### Reaching a set volume per atom in WMoS4 (P-6m2) by varying the strain along [0001] under uniaxial stress

Goal: find the strain along [0001] under uniaxial stress at which WMoS4 (P-6m2) has a volume per atom of 16.988 Å³ (±0.030 Å³). All runs used LDA in GPAW. Runs are only available at 0, +1.2, +2.4 and +3.6 %.

At +3.6 % the result is 17.568 Å³.

The value is too high, and since stretching a crystal usually gives it more volume, the next run uses +2.4 %. It gives 17.373 Å³.

A linear estimate from the last two runs points to about 0.0 %, so I ran the nearest setting, 0 %: 16.990 Å³.

That is close enough, so the search stops after three runs.